The task is to find the pressure at which LiNiO2 (R-3m) has a volume per atom of 8.167 Å³, to within 0.020 Å³. The calculations use r2SCAN in VASP. Only 0, 2, 4 and 8 GPa can be chosen as settings for a run.

The starting run at 4 GPa comes out at 8.066 Å³. The current value is too low, and since pressure lowers the volume per atom, we choose 2 GPa for the next run. It yields 8.170 Å³. That is within the tolerance, and the search ends here. Interpolated between the runs, exactly 8.167 Å³ corresponds to about 2.06 GPa.